We want to find the biaxial strain in the (110) plane at which BaTiO3 (cubic perovskite) attains a mean nearest-neighbour distance of 2.0852 Å, to within 0.0030 Å. This is done with a series of calculations using PBEsol in Quantum ESPRESSO. Runs can be made at -4.5, -3, -1.5 and 0 %, but not at values in between or beyond these.

Starting at 0 %, we obtain 2.1503 Å.

The result up to this point is too high. It is known that stretching a crystal usually moves its atoms apart, so the setting has to be shifted accordingly, and with -3 % the calculation gives 2.1053 Å.

The linear estimate based on the two most recent runs is about -4.3 %. Since -4.5 % is the nearest setting available, we calculate there and find 2.0833 Å.

This meets the target of 2.0852 Å within the tolerance, and so the search is finished.

For reference, every run discussed so far is collected in the following table, in the order in which it was carried out.

| strain (%) | mean nearest-neighbour distance (Å) |
|---|---|
| 0 | 2.1503 |
| -3 | 2.1053 |
| -4.5 | 2.0833 |